This search looks for the biaxial strain in the (111) plane that gives ZnS (zinc blende) a band gap of 2.519 eV, within 0.003 eV. Each run is a calculation with MS2 in GPAW. Runs were possible at a fixed set of values, namely -1, -0.5, 0, +0.5 and +1 %.

A first run at 0 % returns 2.499 eV.

Too low, then. One point alone does not reveal the direction, so the next run is at +0.5 %. It returns 2.441 eV.

The change went the wrong way. The next run reverses course to -1 %. It returns 2.520 eV.

This result is close enough to the target of 2.519 eV. The search is over after three runs.

Interpolating between the calculated points gives about -0.952 % for exactly 2.519 eV.

The table that follows sums up the runs, from first to last.

```
strain (%)  band gap (eV)
0                   2.499
0.5                 2.441
-1                  2.520
```